The question is which of 8 crystals of space group R3m reaches an effective electron mass of 0.35 mₑ, within 0.02 mₑ. Candidates are calculated one after another using PBE in CP2K. Each candidate and its band gap, computed earlier:

| candidate | band gap (eV) |
|---|---|
| KBrO3 | 3.838 |
| ScAgO2 | 1.796 |
| Si6GeC7 | 1.899 |
| MgPb4Te2Se3 | 0.340 |
| Al4InSb5 | 0.639 |
| ZnPbTeSe | 0.835 |
| Al3In2As5 | 0.538 |
| Ga2CS | 0.918 |

For crystals of space group R3m, earlier calculations found a larger effective electron mass mostly where the band gap is larger. The next candidate is picked on that basis.

First candidate: KBrO3, with an effective electron mass of 0.94 mₑ.

The value lies above the target. A smaller band gap is called for, and Ga2CS, at 0.918 eV, gives 0.32 mₑ.

To raise the result, the next crystal has a larger band gap: ScAgO2, at 1.796 eV. Its calculation gives 0.43 mₑ.

Search closed without a match. The results so far and the search rule put the wanted band gap between 0.918 eV and 1.796 eV, but no untried candidate falls in that range. Closest: Ga2CS, at 0.32 mₑ.